The question addressed here is what pressure gives ScAlBi2O6 (P4/mmm) a lattice parameter c of 7.64 Å, to within 0.01 Å. Each step is a calculation with PET-OMAD-S, carried out in UPET. The available settings are limited to 0, 4, 8 and 16 GPa.

The first run, at 16 GPa, gives 7.51 Å. The value so far is too low. Since pressure usually shortens the lattice parameters, the next run used 4 GPa, which gave 7.64 Å. That lies close enough to 7.64 Å, and the search stops after two runs.